Screening crystals of three elements for a given volume per atom

Here 12 crystals of three elements are screened for a volume per atom of 22.4 Å³, within 0.4 Å³. The volume per atom of each candidate is computed separately with SCAN in VASP.

The following table lists the mean atomic mass, which is known for every candidate.

```
candidate         structure  mean atomic mass (u)
MgSc2Tl             Heusler                    80
TiMoC                   R3m                    52
Li2AgPb               F-43m                    82
Be2TeSe               P-4m2                    56
InH2F                P4/mmm                    34
Ti4SeC                I-4m2                    47
NaScF4                 R-3m                    24
InAuP2                P-4m2                    93
LuYO3                  R-3c                    62
Nb5VN6                  P-6                    50
GaAlSb2               P-4m2                    85
PbGeO3     cubic perovskite                    66
```

The choice of candidates rests on earlier results for crystals of three elements. In these, the volume per atom is mostly larger where the mean atomic mass is higher. The search starts with Nb5VN6, which gives 11.0 Å³. A result that is too low calls for a higher mean atomic mass. The candidate InAuP2 has 93 u. It yields 22.1 Å³. This crystal is therefore the one that was sought.